The aim here is to find the biaxial strain in the (0001) plane at which Si (P6_3/mmc) has a band gap of 0.954 eV, to within 0.006 eV. The runs were done with G0W0@LDA in ABINIT 10.8.3. Be aware that the structures were not relaxed with the same method. The relaxation was done earlier with PBEsol. Calculations are available only at the following settings: 0, +1.2, +2.4 and +3.6 %.

Starting from 0 %, the first result is 1.009 eV.

The first run sat at one end of the available settings and its value came out too high. That leaves only the settings on one side, so the next run uses +2.4 %, which gives 0.952 eV.

The search is finished: the result lies within the tolerance, reached in two runs.

By interpolation between the runs, the value would equal 0.954 eV at roughly +2.32 %.